### Adjusting the biaxial strain in the (0001) plane to reach a target effective hole mass in ZrSiC2 (P3m1)

For ZrSiC2 (P3m1), we want to find the biaxial strain in the (0001) plane at which the effective hole mass comes to 1.062 mₑ, within 0.009 mₑ. We answer this with calculations using PBEsol in VASP 6.6.1. The settings available to us are limited to -1.6, -0.8, 0, +0.8 and +1.6 %, so the search has to stay within these values.

The first run, at 0 %, gives 1.014 mₑ. This is too low. From one run alone we cannot tell which way to move, so a second run is made at +0.8 %. It gives 1.064 mₑ. This is close enough to the target of 1.062 mₑ, so the search ends after two runs.